I want to know at which biaxial strain in the (001) plane the density of AlAgTeSe (Cc) reaches 5.150 g/cm³, within 0.007 g/cm³. I answer this with PBE calculations in VASP 6.6.1. The available runs cover -3.6, -2.4, -1.2 and 0 % and nothing in between.

At 0 % the result is 5.020 g/cm³.
At this point the value was too low, and it is known that stretching a crystal usually lowers its density. Following that, I tried -1.2 %, which gave 5.061 g/cm³.
From a straight line through the last two runs I expect the target near -3.8 %, so I go to -3.6 %, the closest available. The result is 5.155 g/cm³.
That is within the tolerance, so I ended the search here after three runs.